Determination of the biaxial strain in the (010) plane that yields a prescribed band gap in TaNbO5 (Pmc2_1)

The biaxial strain in the (010) plane at which the band gap of TaNbO5 (Pmc2_1) reaches 3.169 eV, within 0.006 eV, is sought here by calculations with r2SCAN in the unnamed plane-wave code. The settings considered here are restricted to -1, 0, +1 and +2 %.

The search is begun at 0 %, where 3.242 eV is found. The result exceeds the target. A second run, at +2 %, is needed to establish the direction, and it gives 3.172 eV. This lies within the tolerance, and the search was concluded after two runs.